This search targets a band gap of 4.411 eV (within 0.010 eV) for Zr3HfO8 (P-4m2) by varying the biaxial strain in the (001) plane. All runs use PBE in GPAW. For this question I was limited to -4.5, -3, -1.5 and 0 %.

I begin at 0 %, where I find 4.113 eV. I began at an extreme of the setting range and obtained a value below the target. That left settings on one side only, and I continued with -3 %, which yielded 4.340 eV. A linear estimate from the last two points gives about -3.9 %. I therefore run at -4.5 %, the nearest available setting, and get 4.408 eV. This is close enough to 4.411 eV to meet the tolerance, and I stopped there.